The question is which biaxial strain in the (001) plane gives W3Mo2N5 (Cm) a volume per atom of 10.101 Å³, within a tolerance of 0.010 Å³. Each step is a calculation with r2SCAN, carried out in VASP 6.6.1. Runs are available at -1, -0.5, 0, +0.5 and +1 % and at no other settings.

A first calculation at +1 % yields 10.325 Å³. It is known that stretching a crystal usually gives it more volume. Since the value found so far is too high, the search shifts accordingly to 0 %, where the result is 10.210 Å³. Fitting a straight line to the last two points puts the target near -0.95 %. At -1 %, the nearest setting available, the result is 10.102 Å³. The result sits close enough to the target to count as a hit, and the search finishes after three runs.

For reference, all of these runs are collected here in the sequence in which they were made.

| strain (%) | volume per atom (Å³) |
|---|---|
| 1 | 10.325 |
| 0 | 10.210 |
| -1 | 10.102 |